### Finding the pressure at which Na3SbAs2Cl2 (Fmm2) reaches a given lattice parameter a

The task is to find the pressure at which Na3SbAs2Cl2 (Fmm2) has a lattice parameter a of 8.99 Å, within 0.01 Å. For this, calculations are made with PBEsol in VASP. Runs are restricted to a fixed set of settings, namely 0, 1.5, 3, 4.5 and 6 GPa.

The search is started at 0 GPa, where 9.11 Å is obtained. The result obtained so far is too high. This can be corrected by using the fact that pressure usually shortens the lattice parameters. On that basis 3 GPa is chosen, giving 8.99 Å. This is within the tolerance, so the search is complete.